Here the question is which of 13 crystals that contain zinc reaches a band gap of 2.9 eV within 0.1 eV, answered by calculating one candidate at a time with BLYP in SIESTA. The mean atomic mass is already known for every candidate and is listed below.

```
candidate	structure	mean atomic mass (u)
CaZn5O6	Cm	39
ZnNi3N	Pm-3m	51
Mg2ZnO3	P-3m1	27
MgZnIn4O8	F-43m	48
Mg2ZnO3	Immm	27
ZnIn4CdO8	F-43m	55
Ca2ZnPt	Amm2	85
ZnO	P4_2/mnm	41
TiZn	CsCl type	57
Y2ZnPt	P4/mmm	110
ZnPbSeS	R3m	96
La2ZnAu	P4/mmm	135
MgZn3Si4N8	P1	28
```

Since, for crystals that contain zinc, a higher mean atomic mass has mostly been found together with a smaller band gap, this trend served as a guide for the choice.

Calculation starts with TiZn, which gives 0.0 eV.

Below target. Next is Mg2ZnO3 (P-3m1), chosen for its lower mean atomic mass (27 u), with the result 2.9 eV.

Because this result lies within the tolerance, this crystal is the one sought, identified after two runs.